Which of these 11 crystals of space group R-3 reaches a shear modulus of 32.40 GPa, within 2.00 GPa? We find out by running SevenNet-0 in SevenNet on one candidate after another.

From earlier calculations we already know the formation energy of each candidate:

\begin{tabular}{lr}
\hline
candidate & formation energy (eV/atom) \\
\hline
Cu2IrOsO6 & -0.694 \\
SnPb6Se7 & -0.553 \\
HfZnO3 & -2.634 \\
Ta3RuO8 & -2.240 \\
CaMg3Te8 & -0.676 \\
GePbB2O6 & -1.998 \\
La2ScAlO6 & -3.441 \\
CaSnO3 & -2.310 \\
MgTiB2O6 & -2.721 \\
SnPb6Te7 & -0.419 \\
Li2NbBiO6 & -1.835 \\
\hline
\end{tabular}

The choice is guided by earlier results for crystals of space group R-3, in which those with a higher formation energy mostly have a lower shear modulus.

We begin with La2ScAlO6, which gives 46.14 GPa. Since the result is above the target, we pick MgTiB2O6, with a higher formation energy of -2.721 eV/atom. Result: 70.39 GPa. Contrary to the tendency, the result for MgTiB2O6 moves away from the target. Other factors besides the formation energy matter, and we go on. Since the result is above the target, we pick Cu2IrOsO6, with a higher formation energy of -0.694 eV/atom. Result: 32.91 GPa. So this is the crystal we wanted, and the search ends here.